The aim is to find the biaxial strain in the (001) plane at which the volume per atom of CdCu2SnS4 (I-42m) reaches 21.43 Å³, within 0.03 Å³. This is determined by calculations with SevenNet-l3i5 in SevenNet. Calculations can be carried out only at the following settings: -2.4, -1.2, 0, +1.2 and +2.4 %.

At 0 %, the first run yields 21.78 Å³.
At this stage the result was too high. It is known that stretching a crystal usually gives it more volume. Accordingly, the search moved to -2.4 %, where the calculated value was 21.44 Å³.
As this is within the tolerance of the target value, no further runs were made. The search required two runs.